This section searches 9 crystals that contain tungsten for one with a density of states near the Fermi level of 0.62 states/eV per atom, within 0.01 states/eV per atom, calculating one candidate at a time with LDA (VWN) in FLEUR. The crystal structures were relaxed with PBEsol before these calculations.

Already available for all candidates is the mean atomic mass, listed here.

| candidate | mean atomic mass (u) |
|---|---|
| WB (Cmcm) | 97.3 |
| TiTaW2 (P4mm) | 149.1 |
| VWSi4 (Cmmm) | 57.9 |
| AgW3 (R-3m) | 164.8 |
| WGe2 (I4/mmm) | 109.7 |
| TiWGe4 (P4/mmm) | 87.0 |
| TaWMo2 (Heusler) | 139.2 |
| WB4 (Immm) | 45.4 |
| WAs2 (I4/mmm) | 111.2 |

For crystals that contain tungsten, earlier results point to a trend: a higher mean atomic mass mostly comes with a higher density of states near the Fermi level. The choice of candidates follows it.

The first candidate is WGe2, with a density of states near the Fermi level of 0.29 states/eV per atom. Too low. Moving to a higher mean atomic mass, the next choice is TiTaW2 (149.1 u), which yields 1.10 states/eV per atom. The last two results, joined by a straight line, point to a mean atomic mass of about 125.8 u. Taking TaWMo2 (139.2 u), the closest remaining, gives 0.46 states/eV per atom. In total, three runs were made. The results of those runs and the rule used to choose candidates suggest that the wanted crystal should have a mean atomic mass from 139.2 u to 149.1 u. No candidate left untried lies in that range. The closest result was 0.46 states/eV per atom, for TaWMo2.